# ZnSnAs2 (I-42d): finding the biaxial strain in the (001) plane that gives a chosen mean nearest-neighbour distance

I looked for the biaxial strain in the (001) plane at which ZnSnAs2 (I-42d) has a mean nearest-neighbour distance of 2.477 Å, allowing 0.001 Å either way, and used LDA in CP2K for every run. The settings are limited to -1, -0.5, 0, +0.5 and +1 %, so any run has to use one of them.

At 0 %, the first run gave 2.471 Å. The current value is too low. Stretching a crystal usually moves its atoms apart, so I chose +1 % as the next setting. It gave 2.480 Å. Following a straight line through the last two runs leads to about +0.67 %. The nearest available setting, +0.5 %, gave 2.475 Å. This search ended without a match. +0.5 % and +1 % are next to each other among the available settings, and their results enclose 2.477 Å, yet both fall outside the tolerance. I record +0.5 % as the closest, with 2.475 Å. Interpolating linearly between them puts the target at about +0.70 %.